# Choosing the biaxial strain in the (001) plane for a target phonon-limited hole mobility at 300 K normal to the strained plane in BAs (zinc blende)

The task is to find the biaxial strain in the (001) plane at which the phonon-limited hole mobility at 300 K normal to the strained plane of BAs (zinc blende) reaches 7342.22 cm²/(V s), within 400.00 cm²/(V s). We answer this with PBEsol calculations in Quantum ESPRESSO. Mobilities combine HSE06 bands (VASP) with GGA electron–phonon couplings (Quantum ESPRESSO). Calculations are limited to this set: 0, +1, +2 and +3 %.

The first run, at 0 %, gives 2143.49 cm²/(V s). The first run, at the outermost setting, gave a value that is too low. With that, the search can only move in one direction. Next comes +1 %, with a result of 4617.96 cm²/(V s). The linear estimate from the last two runs is about +2.1 %. At +2 %, the nearest available setting, we get 7591.25 cm²/(V s). This is within the tolerance of the target, so the search stops here.

For reference, here are all of the runs in the order they were carried out.

| strain (%) | phonon-limited hole mobility at 300 K normal to the strained plane (cm²/(V s)) |
|---|---|
| 0 | 2143.49 |
| 1 | 4617.96 |
| 2 | 7591.25 |